Question: which of these 10 films with (110) faces reaches an ionisation energy of 6.8 eV, within 0.1 eV? I answer it by calculating candidates one by one with LDA in GPAW.

The table below shows the band gap for every candidate, taken from earlier calculations.

```
candidate,crystal structure,film,band gap (eV)
SiC(110),zinc blende,"4.6 Å, H-capped",2.6
CdO(110),zinc blende,3.5 Å,0.9
LiCl(110),rock salt,9.0 Å,4.9
Ta2O5(110),Cmmm,11.0 Å,2.3
InAs(110),zinc blende,4.3 Å,1.4
Sc2Si2O7(110),C2/m,15.1 Å,4.1
SnS2(110),I-42d,9.5 Å,1.3
SiGe(110),zinc blende,"9.8 Å, H-capped",1.0
Si2N2O(110),–,"14 Å, N at the surface",3.7
CdF2(110),fluorite,7.5 Å,2.9
```

In earlier results for films with (110) faces, the ionisation energy is mostly higher when the band gap is larger. This tells me which candidate to try.

For Sc2Si2O7(110), my first candidate, I obtain 7.5 eV. To bring the value down I need a smaller band gap, so I calculate CdF2(110) (2.9 eV) and find 7.7 eV. The result for CdF2(110) moved away from the target, against the rule of thumb. So the band gap is not all that counts, and I continue the search. To bring the value down I need a smaller band gap, so I calculate InAs(110) (1.4 eV) and find 5.3 eV. The straight line through the last two results crosses the target at a band gap of about 2.3 eV. I therefore calculate Ta2O5(110) (2.3 eV), which gives 6.8 eV. That matches the target of 6.8 eV within the tolerance, so I stop here.